At which biaxial strain in the (001) plane does the band gap of Ge2TeS (Pm) come to 0.22 eV, within 0.02 eV? Calculations with LDA in VASP answer this. Structural relaxation was done separately, with PBE, prior to these calculations. The set of permitted settings is -1.6, 0, +0.8 and +1.6 %. Runs outside this set are not possible.

Run 1 at +1.6 %: 0.32 eV.

First run at an extreme setting: value too high. Remaining settings are all on one side. Next run: +0.8 %, result 0.22 eV. The target of 0.22 eV is met within tolerance, and the search stops here.